**Searching films with (101) faces that contain silicon for a given surface energy**

Using PET-OMAD-S in UPET, we go through 8 films with (101) faces that contain silicon one at a time, looking for a surface energy of 2.410 J/m² within 0.050 J/m².

We start from known values. Earlier calculations give the following mean nearest-neighbour distances:

```
candidate     crystal structure    film  mean nearest-neighbour distance (Å)
NiRuSi4(101)             P4/mmm   6.4 Å                                 2.31
Ta2Si(101)               I4/mcm   3.9 Å                                 2.56
Nb4CoSi(101)             P4/mcc   5.8 Å                                 2.50
WSi2(101)                I4/mmm   5.9 Å                                 2.54
CoNiSi4(101)             P4/mmm   6.2 Å                                 2.28
TiV4Si3(101)             I4/mcm   4.2 Å                                 2.43
CoIrSi4(101)             P4/mmm   6.4 Å                                 2.29
Hf2Si(101)               I4/mcm  10.0 Å                                 2.69
```

For films with (101) faces that contain silicon, earlier results suggest a simple rule: a larger mean nearest-neighbour distance mostly means a higher surface energy. We follow it here.

First up is CoIrSi4(101), with a surface energy of 1.310 J/m². Since the result is below the target, we pick WSi2(101), with a larger mean nearest-neighbour distance of 2.54 Å. Result: 2.401 J/m². The result for WSi2(101) is 2.401 J/m², which meets the target of 2.410 J/m², and we stop after two runs.